At what pressure does the volume per atom of AlP (zinc blende) come to 20.41 Å³, within 0.02 Å³? To find out, calculations were run with PBEsol in GPAW. Calculations are available only at the settings 0, 0.5, 1 and 1.5 GPa.

The search begins at 1.5 GPa, where the result is 20.19 Å³.

At this stage the value was too low. It is known that pressure lowers the volume per atom. The search therefore turned to 1 GPa, and the result was 20.30 Å³.

A straight line fitted to the previous two runs crosses the target at about 0.50 GPa. The next calculation uses the closest available setting, 0.5 GPa, and yields 20.41 Å³.

This meets the target of 20.41 Å³ within the tolerance, and the search concludes after three runs.

Each run mentioned above appears in the table below, listed in the order of its calculation.

| pressure (GPa) | volume per atom (Å³) |
|---|---|
| 1.5 | 20.19 |
| 1 | 20.30 |
| 0.5 | 20.41 |